### Finding the share of Ti replaced by Nb that gives TiH2 (fluorite) a chosen entropy at 298 K

The question now is at which share of Ti replaced by Nb the entropy at 298 K of TiH2 (fluorite) reaches 10.2 J/(K·mol of atoms), to within 0.1 J/(K·mol of atoms). I answer it with PBEsol calculations in VASP 6.6.1. For this question I work with the settings 25, 50, 75 and 100 % only, because those are the ones at which a run can be done.

At 25 % I obtain 9.8 J/(K·mol of atoms).

My first run used a setting at one end of the range, and the value came out too low. That leaves settings on one side only, so I try 50 % next, which gives 10.2 J/(K·mol of atoms). This is close enough to the target of 10.2 J/(K·mol of atoms), and the search ends after two runs.